# Screening films with (11-20) faces for a given ionisation energy

Among 10 films with (11-20) faces, which one comes to an ionisation energy of 6.20 eV, within 0.05 eV? To find out, HSE06 calculations are run in VASP 6.6.1, one crystal at a time. These values rest on structures relaxed earlier with PBE. The table below collects the band gap for every candidate, as found in earlier calculations.

| candidate | crystal structure | film | band gap (eV) |
|---|---|---|---|
| ScAgS2(11-20) | R3m | 5.6 Å | 2.758 |
| Si3Sn(11-20) | P3m1 | 8.1 Å, H-capped | 2.156 |
| InSb(11-20) | wurtzite | 7.0 Å | 1.263 |
| K4BeAsP(11-20) | R3m | 8.5 Å | 0.712 |
| GeTe(11-20) | – | 13 Å, Ge at the surface | 1.041 |
| InAlN2(11-20) | P3m1 | 10.0 Å | 2.009 |
| Al4SbAsP2(11-20) | R3m | 8.1 Å | 1.556 |
| AlInCdO4(11-20) | R3m | 6.7 Å | 2.620 |
| In2PN(11-20) | P3m1 | 5.8 Å | 1.279 |
| ZnBe3Te2S2(11-20) | R3m | 5.8 Å | 2.399 |

Earlier results for films with (11-20) faces show that those with a larger band gap mostly have a higher ionisation energy. This guides the choice of the next candidate. First calculated: Si3Sn(11-20), giving 5.14 eV. Below the target. Next is ScAgS2(11-20), with a band gap of 2.758 eV, which is larger. The calculation gives 6.28 eV. A linear estimate through the last two points gives a band gap of about 2.716 eV. The remaining crystal closest to that is AlInCdO4(11-20), at 2.620 eV. It comes out at 7.05 eV. AlInCdO4(11-20) does not follow the rule of thumb: its result is further from the target. Other factors besides band gap play a part, so we go on. Since the value lies above the target, we take ZnBe3Te2S2(11-20), whose band gap is smaller at 2.399 eV. Its result is 6.18 eV. Since this lies within the tolerance, the search ends with this crystal.